Our question is simple to state: what biaxial strain in the (001) plane brings the density of Sn4TeSe2S (Pmm2) to 5.98 g/cm³, to within 0.01 g/cm³? Calculations with LDA in SIESTA 5.4.2 will tell us. Runs are available at -2, -1, 0, +1 and +2 % and at no other settings.

The first run, at 0 %, gives 6.13 g/cm³. A value that is too high can be corrected with some basic physics: stretching a crystal usually lowers its density. So we move to +2 %. This gives 5.98 g/cm³. This is within the tolerance of the target, so the search ends here after two runs.